Our task concerns SiGeO4 (Cmmm). We look for the strain along [001] under uniaxial stress at which its maximum zone-centre phonon frequency without LO shift is 876.57 cm⁻¹, within 0.70 cm⁻¹. The calculations use PBEsol and run in VASP. Keep in mind that only a few settings are available. They are -2.4, -1.2, 0, +1.2 and +2.4 %.

At -2.4 %, the first calculation yields 877.93 cm⁻¹.

The first run sat at one end of the range of settings, and its result came out too high. That leaves settings on one side only. The next run, at -1.2 %, gives 874.62 cm⁻¹. No setting hits the target this time. The neighbours -2.4 % and -1.2 % give results on either side of 876.57 cm⁻¹. Neither is within the tolerance. The nearer one is -2.4 %, at 877.93 cm⁻¹. If we join the two results with a straight line, it reaches the target at about -1.9 %.